This search concerns TaNbC2 (P4/mmm): which pressure brings its Fermi velocity to 9.18 ×10⁵ m/s, within 0.01 ×10⁵ m/s? Each run is a calculation with r2SCAN in VASP. Runs can be carried out at the following settings only: 0, 2.5, 5 and 10 GPa.

A first run is made at 0 GPa. It gives 8.96 ×10⁵ m/s. Since the first run was made at an extreme setting and returned a value that was too low, the search can continue in one direction only. The next run used 5 GPa and gave 9.07 ×10⁵ m/s.

The last two runs, joined by a straight line, point to about 10.0 GPa. At 10 GPa, the nearest setting available, the result is 9.18 ×10⁵ m/s. This agrees with the target of 9.18 ×10⁵ m/s within the tolerance. The search stops.